BiI3 (R-3): finding the right share of Bi replaced by Sb for a target volume per atom

Take BiI3 (R-3). Which share of Bi replaced by Sb gives it a volume per atom of 40.3 Å³, to within 0.1 Å³? We'll find out by running PBE+D3(BJ) in GPAW 26.7.0. The choices are 0, 25, 50, 75 and 100 %. Those are the only settings we can run.

Let's begin at 75 %. We get 40.8 Å³. The value is too high. To see which way it moves, we need a second run. At 50 % it's 41.3 Å³. The straight line through the last two results reaches the target near 100 %. So next is 100 %, the closest we have. That gives 40.4 Å³. That is inside the tolerance. We end the search after three runs.